This search concerns TiNbW2S8 (P3m1): which biaxial strain in the (0001) plane gives a mean nearest-neighbour distance of 2.4381 Å, within 0.0010 Å? Each run is a PBE+D3(BJ) calculation in VASP. The settings available for the runs are -2, -1, 0, +1 and +2 %, and no others.

The search opens with a run at 0 %, which gives 2.4225 Å.

Because stretching a crystal usually moves its atoms apart and the current value is too low, the next setting to try is +1 %. This yields 2.4300 Å.

A straight line through the last two runs reaches the target at about +2.1 %. The nearest available setting is +2 %, which gives 2.4378 Å.

With 2.4378 Å at +2 %, the target is met. In total we needed three runs.